The question considered here is at which biaxial strain in the (100) plane the strain normal to the plane of HfSi5Ge2C4 (Pmm2) reaches -0.445 %, to within 0.100 %. It is answered by calculations with PBE in VASP. It should be understood that results can be obtained solely at -1.6, -0.8, +0.8 and +1.6 %.

The initial run is made at -1.6 %. It gives 1.181 %.

At this stage the result is too high. It is known that a crystal that is stretched in a plane usually gets thinner across it, and the search therefore moves to -0.8 %, where the value is 0.492 %.

Drawing a straight line through the two most recent results, one expects the target at roughly +0.29 %. At +0.8 %, the nearest setting to this, the value is -0.477 %.

This result agrees with the target of -0.445 % within the tolerance, and the search ends after three runs.

A complete list of the runs, arranged in the order in which they were made, is given below.

\begin{tabular}{lr}
\hline
strain (\%) & normal strain (\%) \\
\hline
-1.6 & 1.181 \\
-0.8 & 0.492 \\
0.8 & -0.477 \\
\hline
\end{tabular}